For ZnTe (zinc blende) I look for the pressure at which the density comes to 6.21 g/cm³, within 0.01 g/cm³, using LDA calculations in GPAW. My calculations are limited to the following settings: 0, 0.5, 1, 1.5 and 2 GPa.

At 0 GPa I obtain 6.01 g/cm³.

The value so far is too low. Since pressure raises the density, I move to 0.5 GPa, which gives 6.07 g/cm³.

From a straight line through the two latest points I estimate about 1.67 GPa. So I run at 1.5 GPa, the nearest setting available, and find 6.16 g/cm³.

A straight line through the last two runs reaches the target at about 2.06 GPa. The nearest setting available is 2 GPa, which gives 6.21 g/cm³.

That is within the tolerance, so I stop here.